**Finding the strain along [0001] under uniaxial stress that gives Zr3Si5C8 (P3m1) a chosen band gap**

At what strain along [0001] under uniaxial stress does the band gap of Zr3Si5C8 (P3m1) come to 0.831 eV, within 0.005 eV? I answered this with RPBE calculations in ABINIT. The geometries come from an earlier relaxation with PBE. Because the available runs cover just -1, 0, +1 and +2 %, the question can only be answered to the resolution of these settings.

At 0 %, the first calculation gives 0.865 eV. The value is above the target, but with only one result the direction is unclear, so I tried +1 % next, which gives 0.833 eV. This is close enough to 0.831 eV to meet the tolerance, and so the search ended.